The target is a lattice parameter b of 8.56 Å ± 0.01 Å for VNCl (Cmmm). The required pressure is found from PET-OMat-S runs in UPET. Calculations are available only at 0, 2, 4 and 6 GPa.

We begin at 0 GPa and obtain 8.72 Å. The value is too high. Since pressure usually shortens the lattice parameters, the next setting is 2 GPa, which gives 8.63 Å. From a straight line through the last two points, the target lies near 3.6 GPa. The run at 4 GPa, closest to it, yields 8.56 Å. This is within tolerance of the target, and no further runs are needed.